Here, PBE calculations in Quantum ESPRESSO 7.5 locate the thickness of a film with (100) faces that gives VWN2 (Imm2) a surface energy of 2.576 J/m² to within 0.005 J/m². Runs are possible at 4.2, 5.7, 7.1 and 8.5 Å only.

The search begins at 4.2 Å, which yields 2.761 J/m². The first result, from a setting at the end of the range, lies above the target. The remaining settings all lie on one side, and the search picks 7.1 Å from them. This run returns 2.566 J/m².

Since the results at 4.2 Å and 7.1 Å bracket the target, the search continues at 5.7 Å, between the two. This gives 2.578 J/m². This meets the target of 2.576 J/m² within the tolerance, so no further run follows.